The aim is to find, among 10 crystals that contain antimony, a crystal whose band gap is 2.596 eV, to within 0.080 eV. Candidates are calculated one after the other using PBEsol in the unnamed plane-wave code.

Here are the candidates together with their formation energy, as found in earlier calculations.

```
candidate       structure  formation energy (eV/atom)
ZnNi2HgSb4          P-3m1                      -0.119
K2TaSbO6            Fm-3m                      -2.182
Mg2BiSb3O12          Cmm2                      -1.682
SrGeSb                 R3                      -0.447
Al2In3SbP4             Cm                      -0.264
ScNiSb       half-Heusler                      -0.951
MgGeSbN              P3m1                      -0.156
Zr4Sb4C            I4/mmm                       0.032
TaSbO5               I4mm                      -1.903
AlIn3Sb3N            P3m1                       0.181
```

Earlier results for crystals that contain antimony show that those with a higher formation energy mostly have a smaller band gap, which helps guide the choice.

1. The first crystal calculated is TaSbO5. Its band gap is 1.927 eV.
2. That is too low, so the next candidate has a lower formation energy: K2TaSbO6, with -2.182 eV/atom. It gives 2.633 eV.

That is close enough to 2.596 eV, which makes this the crystal the search was after.